# Finding a crystal with a given density among crystals that contain sulfur

Which of 12 crystals that contain sulfur has a density of 4.25 g/cm³, within 0.08 g/cm³? The density is calculated for one candidate at a time with PBEsol in GPAW 26.7.0. Below, the candidates are listed together with their mean atomic mass, which is known beforehand.

| candidate | mean atomic mass (u) |
|---|---|
| InAgS2 (I-42d) | 71.70 |
| Ga2Tl2Te2SeS (Pm) | 114.30 |
| Cu4SiCS6 (C2) | 40.55 |
| GeSnSeS (Pmc2_1) | 75.59 |
| Ga4SiGeS2 (I-4) | 55.47 |
| BaPbS2 (R-3m) | 102.16 |
| MgZn3S4 (Pm-3m) | 43.59 |
| K3SbS4 (I-43m) | 45.91 |
| Ag2GePbS4 (I-4) | 77.98 |
| MgZnCd2S4 (P3m1) | 55.34 |
| ZnGeS2 (R-3m) | 50.53 |
| Ge4SeS3 (Pmmm) | 58.21 |

The choice is guided by earlier results for crystals that contain sulfur. In these, the crystals with a higher mean atomic mass mostly also have a higher density.

The first candidate is Ag2GePbS4. Its density comes out as 5.32 g/cm³. The result is above the target. The next choice is a crystal with a lower mean atomic mass: MgZnCd2S4, at 55.34 u. It gives 4.04 g/cm³. Linear estimate: a mean atomic mass of about 59.05 u. Nearest candidate left: Ge4SeS3, with 58.21 u. Result: 4.94 g/cm³. Too high. Following the rule of thumb, we pick Ga4SiGeS2, with a lower mean atomic mass of 55.47 u. The result is 4.19 g/cm³. The value is within the tolerance. This crystal is therefore the one sought, and the search ends after four runs.